At which pressure does PtReS4 (P2/m) have a lattice parameter b of 3.3355 Å, within 0.0020 Å? To be answered by rev-vdW-DF2 calculations in VASP. Runs are available only at 0, 1, 2 and 4 GPa.

Start at 1 GPa. Result: 3.3232 Å. 0 GPa was chosen next because pressure usually shortens the lattice parameters and the value so far is too low. It gives 3.3352 Å. This is within the tolerance around the target of 3.3355 Å, so the search ends here after two runs.